### Biaxial strain in the (001) plane as a means of adjusting the strain normal to the plane of RbAuSe (Cmcm)

We searched for the biaxial strain in the (001) plane at which the strain normal to the plane of RbAuSe (Cmcm) equals 0.9 % to within 0.2 %. All runs used PBEsol as implemented in VASP 6.6.1. Only the settings -2, -1, +1 and +2 % can be computed.

A first calculation at -2 % yielded 2.0 %. So far the result is too high. It is known that a crystal that is stretched in a plane usually gets thinner across it. The search therefore moves to -1 %. There the value is 0.9 %. This lies within the tolerance of the target value. No further runs are needed.